The aim is to find the biaxial strain in the (001) plane at which PtSi (Pnma) has a volume per atom of 14.81 Å³, within 0.03 Å³. Each run is a PBE calculation in the unnamed plane-wave code. Only -3.6, -2.4, -1.2 and 0 % are possible as settings for the runs.

A first run at -1.2 % gives 15.19 Å³.

The current result is too high, and stretching a crystal usually gives it more volume. The search therefore continues with -3.6 %, which gives 14.83 Å³.

That lies within the tolerance around the target of 14.81 Å³. The search stops here.